### Finding the biaxial strain in the (001) plane that gives W2MoSe3S3 (Cm) the wanted strain normal to the plane

I want to know at which biaxial strain in the (001) plane the strain normal to the plane of W2MoSe3S3 (Cm) comes to 0.194 %, within 0.050 %. To find out, I run GFN1-xTB calculations in tblite 0.8.0. I can only run the calculation at the following settings: -1.6, -0.8, +0.8 and +1.6 %.

At −1.6 % the calculation gives 0.449 %. My result is too high at this point. Since a crystal that is stretched in a plane usually gets thinner across it, the next setting should be −0.8 %. It gives 0.219 %. This result lies within the tolerance of the target value, so no further run is needed.